The task is to find, among 10 crystals that contain zinc, one whose band gap is 2.101 eV, within 0.100 eV. I calculate candidates one by one with PBE in FLEUR. I relaxed the crystal structures beforehand with PBEsol, a different method from the one behind these values. The table below lists the mean atomic mass of each candidate, which is already known.

| candidate | structure | mean atomic mass (u) |
|---|---|---|
| MgZn3S4 | P3m1 | 44 |
| MnZnTe2 | P-3m1 | 94 |
| MgZn2O3 | I-4m2 | 34 |
| ZnCo | P6/mmm | 62 |
| La2TiZnO6 | R-3 | 49 |
| ZnAg | CsCl type | 87 |
| V2ZnO4 | I4_1/amd | 33 |
| ZnBe3O4 | I-42m | 20 |
| Zn3CdO4 | P-43m | 47 |
| Zn2Al2O5 | P6_3/mmc | 29 |

Among crystals that contain zinc, a higher mean atomic mass mostly goes with a smaller band gap, according to earlier results. That guides which candidate I try.

First comes ZnCo. Its band gap is 0.000 eV. That is too low, so I take a crystal with a lower mean atomic mass next: Zn2Al2O5, whose mean atomic mass is 29 u. It gives 2.163 eV. That is within the tolerance, so this is the crystal the search was for.